Calculations with PET-OMAD-S+D3(BJ) in UPET are used to find the biaxial strain in the (10-10) plane at which Ga6As5P (P3m1) has an in-plane stress of 1.6 GPa, within 0.4 GPa. The set of permitted settings is limited to -2.4, -1.2, +1.2 and +2.4 %.

The first run, at -2.4 %, gives -3.7 GPa.

The result is too low, and because more stretching needs more tensile stress, the search moves to +1.2 %. This run gives 1.7 GPa.

The result matches the target 1.6 GPa within the tolerance, so no further runs are needed.

Between the runs, interpolation gives about +1.13 % for exactly 1.6 GPa.